# Finding the biaxial strain in the (001) plane that gives ZrHfNbN3 (I4mm) a target volume per atom

Target: a volume per atom of 11.658 Å³ for ZrHfNbN3 (I4mm), within 0.030 Å³. The biaxial strain in the (001) plane is varied. Runs use r2SCAN in VASP. Runs are available only at 0, +1, +2 and +3 %.

The search starts at 0 %. The result is 11.484 Å³. The value so far is too low. Since stretching a crystal usually gives it more volume, the next setting is +2 %. It gives 11.842 Å³. A straight line through the two latest runs meets the target at about +1.0 %. At +1 %, the nearest setting, the run gives 11.662 Å³. This is within the tolerance. The search ends.